Picking a crystal with a set formation energy from crystals that contain hafnium

Here the task is to pick, out of 11 crystals that contain hafnium, one whose formation energy is -2.45 eV/atom, within 0.10 eV/atom. Each candidate is run separately with PBE in CP2K. Earlier calculations give the mean nearest-neighbour distance of every candidate, listed below.

```
candidate   structure  mean nearest-neighbour distance (Å)
Hf2Ge3SnN8         Pm                               1.9262
HfSnSe4        I4_1/a                               2.6910
HfGe2SnO8        C222                               1.9582
Hf3AlN           Cmcm                               2.3687
Hf2SN2          P-3m1                               2.2519
ZrHf             R-3m                               3.1898
ScHf5           P-62m                               3.1469
HfGeO4             Pc                               1.8931
HfCrCN           P3m1                               2.1269
HfWO5            Amm2                               1.9059
Zr2HfPb3O9     P4/mmm                               2.2567
```

To pick the next candidate, it helps that earlier results for crystals that contain hafnium show the formation energy mostly rising with the mean nearest-neighbour distance: a larger mean nearest-neighbour distance tends to mean a higher formation energy.

A first run on Hf3AlN yields -1.02 eV/atom.

Since the result is above the target, I picked HfGeO4, with a smaller mean nearest-neighbour distance of 1.8931 Å, and got -2.52 eV/atom.

It falls within the tolerance, so the crystal has been found.